Searching crystals of space group Cm for a chosen maximum zone-centre phonon frequency without LO shift

The target is a maximum zone-centre phonon frequency without LO shift of 308 cm⁻¹, with a tolerance of 20 cm⁻¹. There are 13 crystals of space group Cm to choose from. We calculate them one at a time, with PBE in VASP 6.6.1.

Earlier calculations give the bulk modulus of each candidate. The table below lists these values.

```
candidate    bulk modulus (GPa)
Zn2Cd3TeSe4               46.58
Ga3SbAsP                  58.03
Zn3Be3Se2S4               74.26
ZnCdHg2S4                 54.94
AlIn4SbP4                 55.18
MgBe3O4                  170.50
ZrTiPb2O6                100.99
Y2ScInN4                 160.48
Zn3CdSeS3                 61.23
Cd2Hg2Te3Se               36.26
Cd3TeSeS                  43.78
Sc2AlInN4                195.36
Rb2K2Se3S3                12.84
```

The bulk modulus is a good guide here. For crystals of space group Cm, earlier results show that a higher bulk modulus mostly means a higher maximum zone-centre phonon frequency without LO shift. We choose candidates with this in mind.

First we calculate Cd3TeSeS. The result is 249 cm⁻¹. This falls short of the target. Next we look for a higher bulk modulus. We take Ga3SbAsP, whose bulk modulus is 58.03 GPa. It yields 333 cm⁻¹. By a straight line through the last two points, the target lies near 53.79 GPa in bulk modulus. ZnCdHg2S4 (54.94 GPa) is nearest and gives 294 cm⁻¹. This crystal is the one we wanted. The search ends after three runs.